The question addressed is at which pressure the lattice parameter b of SrCa5Li3Pt3 (Cm) comes to 12.69 Å, within 0.01 Å. It is answered with PBEsol calculations in the unnamed plane-wave code. The available settings are limited to 0, 0.5, 1 and 2 GPa.

The search is started at 0.5 GPa, where 12.73 Å is obtained. Because pressure usually shortens the lattice parameters, and the value so far is too high, the search was moved to 2 GPa. A value of 12.61 Å was found.

A straight line through the last two runs reaches the target at about 1.00 GPa. The nearest available setting, 1 GPa, gives 12.69 Å. This lies within the tolerance of the target, and the search is stopped here.